## Crystals of space group Amm2 and their formation energies: finding a match

So here's the problem: of 14 crystals of space group Amm2, which one has a formation energy of -1.439 eV/atom, to within 0.100 eV/atom? We'll compute the formation energy one candidate at a time, with SevenNet-0 in SevenNet.

Each candidate's volume per atom is already known from earlier calculations, and the table shows them.

\begin{tabular}{lr}
\hline
candidate & volume per atom (Å³) \\
\hline
Zr3HfO8 & 11.6 \\
TaPb2BiO6 & 17.7 \\
Sc3Cd2AgSn3 & 23.0 \\
Li4TaAlO6 & 10.9 \\
ZrHf3S8 & 20.5 \\
CsNaTa2O6 & 13.6 \\
Cd2SeSO8 & 14.6 \\
ScBi3Se2O4 & 18.2 \\
BaCaMg2Zn2 & 27.1 \\
ZrTiPb2O6 & 14.4 \\
BaCaTi2O6 & 12.7 \\
TaNbWP3 & 15.4 \\
Ba2SrTi3O9 & 13.2 \\
Li8SiGeO8 & 9.7 \\
\hline
\end{tabular}

So for crystals of space group Amm2, the earlier results suggest a rule: when the volume per atom is larger, the formation energy is mostly higher too. We use that to pick candidates.

First we calculate BaCaTi2O6. The result is -3.133 eV/atom.

Too low. We go to a larger volume per atom and take ZrHf3S8, whose volume per atom is 20.5 Å³. That gives -1.390 eV/atom.

This result falls within the tolerance, which makes this crystal the one being looked for.